This entry tracks a search for the share of Ag replaced by Ni that brings the volume per atom of AlAg (R-3m) to 13.71 Å³, within 0.20 Å³, using PBE calculations in VASP 6.6.1. Calculations are available only at the following settings: 0, 25, 50, 75 and 100 %.

At 50 %, the starting point, the result is 14.64 Å³. Too high so far, and one point is not enough to choose a direction. The second run, at 25 %, gives 15.72 Å³. From the last two runs, a linear estimate places the target at about 72 %. At 75 %, the closest available setting, the result is 13.61 Å³. The search is finished: the result lies within the tolerance, reached in three runs.